**Selecting among crystals of three elements by volume per atom**

Calculations with PBEsol in VASP determine the volume per atom of 9 crystals of three elements, one at a time, until one comes to 11.3 Å³, within 0.4 Å³. The candidates and their known mean atomic masses are:

| candidate | mean atomic mass (u) |
|---|---|
| CaTiO3 (Amm2) | 27.19 |
| TiCrN2 (P4/mmm) | 31.97 |
| ZrCoAs (half-Heusler) | 75.03 |
| Cs4I3Br (Im-3m) | 124.03 |
| Al6GaP7 (R3m) | 32.03 |
| Mg3ZnSe4 (C2/m) | 56.77 |
| Al3Pt4Ge (R3) | 116.74 |
| TiAlNi4 (F-43m) | 51.60 |
| Mg2AuAs (Heusler) | 80.13 |

For crystals of three elements, earlier results link the mean atomic mass to the volume per atom: where the mean atomic mass is higher, the volume per atom is mostly larger. The choice of candidates follows this. A first calculation for ZrCoAs yields 16.0 Å³. The target lies below this value, so Mg3ZnSe4, at a lower mean atomic mass of 56.77 u, is calculated next: 19.8 Å³. With Mg3ZnSe4, the result moves the wrong way despite the rule of thumb, so the mean atomic mass does not explain everything. The search proceeds. Since the value is above the target, CaTiO3 is chosen for its lower mean atomic mass of 27.19 u. Its result is 11.5 Å³. The search ends with this crystal, which meets the target of 11.3 Å³ after three runs.